### Finding the biaxial strain in the (110) plane that gives BaSrTi2O6 (Fm-3m) the wanted density

We want the biaxial strain in the (110) plane at which BaSrTi2O6 (Fm-3m) has a density of 5.89 g/cm³, within 0.02 g/cm³. The calculations for this are done with LDA in GPAW 26.7.0. The available settings are -2.4, -1.2, 0, +1.2 and +2.4 %, and runs can only be done at these values.

We start at 0 % and get 5.81 g/cm³.

The current result is too low. We can use what we know, namely that stretching a crystal usually lowers its density, to pick −1.2 % as the next setting. It gives 5.90 g/cm³. Good, that lies within the tolerance of the target value. The search ends here.